## Screening crystals that contain tungsten for a target formation energy

Which of 12 crystals that contain tungsten has a formation energy of -0.897 eV/atom, within 0.030 eV/atom? We calculate the formation energy one candidate at a time with PET-OMat-S in UPET 0.3.1.

The table below gives the volume per atom of each candidate, taken from earlier calculations.

```
candidate    structure  volume per atom (Å³)
MgWN2         P6_3/mmc                   9.9
NbWSi4            C2/m                  14.2
HfTa2W2MoC6         Pm                  11.0
WMoN2               Cc                  10.2
Ta2NbWMo2         Cmm2                  17.0
Ti2VW2N5          I4mm                   9.8
WMo2            I4/mmm                  15.9
TaNbWC3          P-62c                  11.9
TiWC2             R-3m                  10.3
Hf2Ti3W3Si8       Pmm2                  15.7
V2W             I4/mmm                  14.3
Ta2W4C3N3           Cm                  10.7
```

Previous results for crystals that contain tungsten suggest that their formation energy mostly rises with the volume per atom, being higher where the volume per atom is larger. This relation guided which candidates were tried.

1. The first calculation, for HfTa2W2MoC6, yields -0.300 eV/atom.
2. To bring the result down, we choose a crystal with a smaller volume per atom, Ti2VW2N5 at 9.8 Å³, which gives -0.900 eV/atom.

That places it within the tolerance, and the search concludes after two runs.